For MoSi2 (I4/mmm), we search for the biaxial strain in the (001) plane that gives a basal-plane Drude plasma energy of 2.039 eV within 0.020 eV, calculating each setting with PBEsol in the unnamed plane-wave code. Keep in mind that calculations are available only at -2.4, -1.2, 0, +1.2 and +2.4 %, so the answer has to be one of these settings.

A first run at +1.2 % gives 2.099 eV. The value is above the target. With only one point we cannot yet tell the direction, so we try +2.4 %, which gives 2.026 eV. The answer is +2.4 %: the result there, 2.026 eV, meets the target. In total, two runs were needed. If we interpolate between the runs, we expect precisely 2.039 eV at about +2.19 %.